The search concerns NbVC (P3m1) and asks which share of Nb replaced by W brings its volume per atom to 11.65 Å³, within 0.04 Å³. The answer is obtained from r2SCAN calculations in VASP. Calculations are available only at 0, 33.3, 66.7 and 100 %.

Starting at 33.3 %, the calculation gives 12.19 Å³. The value is higher than the target. To establish which way to proceed, a second calculation is performed at 0 %, which yields 12.50 Å³. The last two results, joined by a straight line, point to about 91 %. The nearest available setting is used, at 100 %, and gives 11.64 Å³. This satisfies the tolerance. The search therefore ends, having required three runs in total.